The task is to pick, from 12 crystals of space group P4mm, a crystal whose band gap is 0.905 eV, give or take 0.070 eV. Each candidate is calculated in turn with WC, using GPAW.

The table below lists the mean nearest-neighbour distance of each candidate, known from earlier calculations.

| candidate | mean nearest-neighbour distance (Å) |
|---|---|
| TiAlCoAg | 2.5530 |
| BaTaNO2 | 2.1344 |
| BaSrTi2O6 | 2.0871 |
| NaNbO3 | 2.0242 |
| BaTiO3 | 2.0935 |
| Ti2GePbO6 | 1.9407 |
| TiAlAg2 | 2.7851 |
| Sr2ZrTiO6 | 2.1004 |
| CaTaNO2 | 2.0308 |
| CsNbO3 | 2.0978 |
| SrTaNO2 | 2.0936 |
| TiAlCu2 | 2.5354 |

Earlier results for crystals of space group P4mm show that those with a larger mean nearest-neighbour distance mostly have a smaller band gap. We can use this to guide our choice among the candidates.

Our first choice is TiAlCoAg, and the calculation gives 0.000 eV.

Since the value is too low, a crystal with a smaller mean nearest-neighbour distance is chosen next. This is Sr2ZrTiO6, with 2.1004 Å, and it gives 1.954 eV.

To bring the value down, a crystal with a larger mean nearest-neighbour distance is needed. TiAlCu2, with a mean nearest-neighbour distance of 2.5354 Å, gives 0.000 eV.

Too low. So the next pick has a smaller mean nearest-neighbour distance. BaTaNO2, with 2.1344 Å, gives 0.923 eV.

This matches the target of 0.905 eV, so this crystal is the one we were looking for. The search took four runs.